Using CP2K with PBE+D4, we calculate the band gap of 15 crystals of three elements, one at a time, until one reaches 4.485 eV within 0.200 eV. From earlier calculations, the candidates have the following values of mean nearest-neighbour distance.

```
candidate,structure,mean nearest-neighbour distance (Å)
In5SbAs4,I-4m2,2.68
AlBN2,Amm2,1.56
Li2CuAs,Heusler,2.57
Li2CO3,C2/m,1.55
Zn2CdO3,Imm2,2.02
NaBrO3,P2_13,1.86
Al2InAs3,P3m1,2.48
In2SbP,P-4m2,2.66
AlCuCl4,P2/m,2.35
SbPO4,P2_1/m,1.64
Li2AuAs,Heusler,2.67
AlAgSe2,I-42d,2.46
AlBAs2,P-6m2,2.20
In2Se2S,P3m1,2.67
GaInSe2,P-6m2,2.56
```

Since earlier results for crystals of three elements mostly pair a larger mean nearest-neighbour distance with a smaller band gap, we choose candidates accordingly. Starting with NaBrO3, we obtain a band gap of 4.062 eV. The value is too low, and SbPO4, having a smaller mean nearest-neighbour distance of 1.64 Å, is therefore examined. It gives 3.737 eV. The result for SbPO4 breaks the rule of thumb, a reminder that the mean nearest-neighbour distance is not the only factor. The search continues. Since the value falls short, we try Li2CO3, whose mean nearest-neighbour distance is smaller at 1.55 Å. It gives 4.496 eV. This crystal is the one we were looking for, and the search ends here after three runs.